To pin down the biaxial strain in the (001) plane at which W2MoO9 (Cmmm) had a mean nearest-neighbour distance of 1.907 Å, within 0.001 Å, a series of PET-OMAD-S runs was made in UPET. Only a fixed set of settings was available for the simulations: -1, 0, +1 and +2 %.

The search began at 0 %, which gave 1.901 Å.
With the current value too low, the search drew on a basic fact: stretching a crystal usually moves its atoms apart. Following it, the next run was made at +1 % and gave 1.907 Å.
This matched 1.907 Å closely enough, and the search was complete.